The task is to find, among 10 crystals that contain arsenic, one whose density equals 5.193 g/cm³ within 0.050 g/cm³. Calculations with WC in GPAW 26.7.0 are done one candidate at a time.

The table gives the mean atomic mass of each candidate. These values are known in advance.

| candidate | structure | mean atomic mass (u) |
|---|---|---|
| Ga4Sb3As | P-43m | 89.9 |
| BAs | zinc blende | 42.9 |
| Al2InAs3 | P3m1 | 65.6 |
| GaAs | zinc blende | 72.3 |
| Al3GaAs2N2 | P-4m2 | 41.1 |
| GaIn3Sb2As2 | Cm | 100.9 |
| AlGaIn2AsP3 | Amm2 | 61.8 |
| Al2Ga2SbAs2P | Aem2 | 62.0 |
| AlAs | zinc blende | 51.0 |
| GaIn2As3 | P3m1 | 87.4 |

We draw on earlier results for crystals that contain arsenic. In these, a higher mean atomic mass usually comes with a higher density. The search is guided accordingly.

1. A first calculation, for GaIn3Sb2As2, gives a density of 5.645 g/cm³.
2. This is too high. The next candidate should have a lower mean atomic mass. We take GaIn2As3, with a mean atomic mass of 87.4 u. It gives 5.497 g/cm³.
3. A linear estimate from the last two results points to a mean atomic mass near 59.7 u. The closest candidate left is AlGaIn2AsP3, with 61.8 u. Its value is 4.378 g/cm³.
4. The value is too low. A higher mean atomic mass is called for, so GaAs comes next (72.3 u). The result is 5.218 g/cm³.

The result matches the target of 5.193 g/cm³. This crystal is the one sought.